Among 12 crystals with the rock-salt structure, we look for one with a linear thermal expansion coefficient at 300 K of 37.6 ×10⁻⁶/K, to within 1.0 ×10⁻⁶/K. Each candidate is calculated in turn with PET-OMAD-S, using UPET 0.3.1. Before choosing, we list the Debye temperature of each candidate, which earlier calculations have already provided.

```
candidate  elastic Debye temperature (K)
HfC                                  503
TlBr                                 102
NaCl                                 311
TiB                                  580
SrSe                                 255
GaN                                  715
SrS                                  325
ScBi                                 232
MgS                                  569
RbF                                  230
RbBr                                 136
InAs                                 229
```

In earlier results for crystals with the rock-salt structure, the Debye temperature and the linear thermal expansion coefficient at 300 K mostly move in opposite directions: a higher Debye temperature tends to come with a smaller linear thermal expansion coefficient at 300 K. This informs which candidate we take.

The first candidate is GaN, and its linear thermal expansion coefficient at 300 K comes out as 12.0 ×10⁻⁶/K. Since the value is too low, we pick a candidate with a lower Debye temperature. That is NaCl, at 311 K, which yields 36.9 ×10⁻⁶/K. That settles it: NaCl, at 36.9 ×10⁻⁶/K, meets the target after two runs.